Finding the biaxial strain in the (100) plane that gives TiMo3N4 (P2/m) a target mean nearest-neighbour distance

At which biaxial strain in the (100) plane does the mean nearest-neighbour distance of TiMo3N4 (P2/m) reach 2.1123 Å, within 0.0010 Å? This is answered here by calculations with PBEsol in VASP 6.6.1. For reference, the available settings are -2.4, -1.6, -0.8 and 0 %, and no others.

At 0 %, the first calculation yields 2.1388 Å. The value so far is too high. Since stretching a crystal usually moves its atoms apart, the next run moves to -0.8 %, which gives 2.1300 Å. A linear estimate from the last two runs puts the target near -2.41 %. The closest setting that can be used is -2.4 %, and it gives 2.1130 Å. That is close enough to the target of 2.1123 Å, and the search stops here.